Calculations with r2SCAN in VASP 6.6.1 were used to establish at which share of Zn replaced by Cd the formation energy of Mg4Zn3O7 (C2/m) comes to −2.24 eV/atom, with a tolerance of 0.01 eV/atom. The runs are restricted to the settings 0, 33.3, 66.7 and 100 %.

An initial calculation at 100 % resulted in −2.18 eV/atom. The first run was made at the extreme end of the available settings, and its result was too high. Only settings on one side therefore remain, and 66.7 % was taken next. It gave −2.24 eV/atom. The required value of −2.24 eV/atom is reproduced within the tolerance. No further settings were tried.